**Finding the thickness of a film with (001) faces that gives Al2Ru (Fddd) a desired surface energy**

We want to find the thickness of a film with (001) faces at which Al2Ru (Fddd) has a surface energy of 2.031 J/m², to within 0.001 J/m², using r2SCAN calculations in GPAW 26.7.0. Calculations are available only at the following settings: 4.4, 6.6, 8.8 and 11 Å.

A first calculation at 6.6 Å yields 2.029 J/m². The value is too low, and the direction to move is not yet known, so a second run follows at 4.4 Å. It yields 1.952 J/m². The result moved the wrong way, so the next run lies on the other side, at 11 Å, and gives 2.041 J/m². The target lies between the results at 6.6 Å and 11 Å, so we try 8.8 Å, which lies between them. It gives 2.031 J/m². That is close enough to the target of 2.031 J/m², and the search stops.